To identify, among 11 crystals of space group R-3c, a crystal with a formation energy of -1.2235 eV/atom to within 0.0900 eV/atom, PBEsol calculations in Quantum ESPRESSO 7.5 are carried out for one candidate after another.

From earlier work, the volume per atom is available for each of the candidates, and is collected in the following table.

<table>
<tr><th>candidate</th><th>volume per atom (Å³)</th></tr>
<tr><td>ZnCO3</td><td>9.3</td></tr>
<tr><td>ZrPb4O6</td><td>16.2</td></tr>
<tr><td>NaSe3N</td><td>25.8</td></tr>
<tr><td>YAlO3</td><td>10.1</td></tr>
<tr><td>NbCuO3</td><td>10.9</td></tr>
<tr><td>LaCuO3</td><td>11.3</td></tr>
<tr><td>Cs6Br4O</td><td>41.4</td></tr>
<tr><td>YGaO3</td><td>10.9</td></tr>
<tr><td>Al2S3</td><td>17.1</td></tr>
<tr><td>MgCO3</td><td>9.3</td></tr>
<tr><td>Y2O3</td><td>14.3</td></tr>
</table>

For crystals of space group R-3c, previous results indicate that the formation energy tends to be higher when the volume per atom is larger. This tendency informs which candidate is tried. First in line is YGaO3, with a calculated formation energy of -2.7619 eV/atom. To raise the result, a candidate with a larger volume per atom is needed, and NaSe3N (25.8 Å³) is calculated next, giving 0.2050 eV/atom. Joining the last two results by a straight line suggests a volume per atom near 18.6 Å³. Among those left, Al2S3 (17.1 Å³) is the nearest and gives -1.1063 eV/atom. A linear estimate places the target at a volume per atom of about 16.3 Å³, and the remaining candidate nearest to it is ZrPb4O6, whose volume per atom is 16.2 Å³. Its result is -1.5964 eV/atom. After four runs, the search ends without a match. The rule that guided it, together with the values obtained, points to a volume per atom between 16.2 Å³ and 17.1 Å³ for a target of -1.2235 eV/atom, but no candidate left untried lies in that range. Of the crystals computed, Al2S3 came closest, with -1.1063 eV/atom.